For Co5Ru (Amm2), we want the biaxial strain in the (100) plane at which its density equals 9.730 g/cm³ within 0.040 g/cm³. Runs with SevenNet-l3i5 in SevenNet settle this. The settings available for the runs were -3, -1.5, 0, +1.5 and +3 %, and no others.

The first run, at +3 %, gives 9.142 g/cm³. The value so far is too low. Since stretching a crystal usually lowers its density, the next setting should lie on the side that corrects this, so we try 0 %, which gives 9.535 g/cm³. A straight line through the last two runs reaches the target at about -1.5 %. The nearest available setting is -1.5 %, which gives 9.753 g/cm³. With this result inside the tolerance, we can stop the search.